**The formation energy across crystals that contain scandium and a match to the target**

Here is how I searched 13 crystals that contain scandium for a formation energy of -2.786 eV/atom, to within 0.080 eV/atom. Each candidate was calculated separately with MACE-MPA-0 in MACE. From earlier calculations, the mean nearest-neighbour distance of each candidate is already known:

```
candidate  structure  mean nearest-neighbour distance (Å)
ScAl2         P6/mmm                               2.7228
YScAl2O6       I-42m                               1.9531
MgScGaO4        Imma                               2.0275
ScIn3O6           Pc                               2.1373
Y4ScInN6       P-6m2                               2.2923
ScIn3O6           R3                               2.1270
Gd2ScAlO6     P4/mmm                               2.0562
ScSiO           R-3m                               2.2033
ScTaO4          Pbcn                               1.9824
YScN2           C2/m                               2.3080
Sc2AlBiO6        R32                               1.9679
LaSc6AlN8       Pmm2                               2.2080
Sc2HfPbO6     Pmn2_1                               2.1268
```

The choice was guided by earlier results on crystals that contain scandium: those with a larger mean nearest-neighbour distance mostly also have a higher formation energy. The first candidate was ScAl2. Its formation energy is -0.461 eV/atom. That was too high. I tried LaSc6AlN8 next, with a mean nearest-neighbour distance of 2.2080 Å, which is smaller, and found -1.643 eV/atom. The result exceeded the target, and a candidate with a smaller mean nearest-neighbour distance was chosen, YScAl2O6 at 1.9531 Å. This gave -3.320 eV/atom. A linear estimate from the two latest results gives a mean nearest-neighbour distance near 2.0343 Å. I picked MgScGaO4, whose mean nearest-neighbour distance of 2.0275 Å is closest, and found -2.829 eV/atom. So this is the crystal I was looking for, and I stopped after four runs.